### Tuning the minimum direct gap of WSeS (P-3m1) by strain along [11-20] under uniaxial stress

For WSeS (P-3m1), the strain along [11-20] under uniaxial stress is adjusted until the minimum direct gap comes to 1.730 eV, within 0.008 eV. The minimum direct gap is calculated with PBE+D3(BJ) in VASP. Runs are available only at -1.5, -0.75, 0, +0.75 and +1.5 %.

The first run, at 0 %, gives 1.713 eV. This is below the target. A second run at −1.5 % is needed to see the trend. It gives 1.794 eV. The target lies between the results at −1.5 % and 0 %. The next run is at −0.75 %, between them. It gives 1.753 eV. No setting meets the target of 1.730 eV. The two neighbouring settings −0.75 % and 0 % give results on either side of it. Both miss the tolerance. The best available setting is 0 %, which gives 1.713 eV. Linear interpolation puts the target near −0.32 %.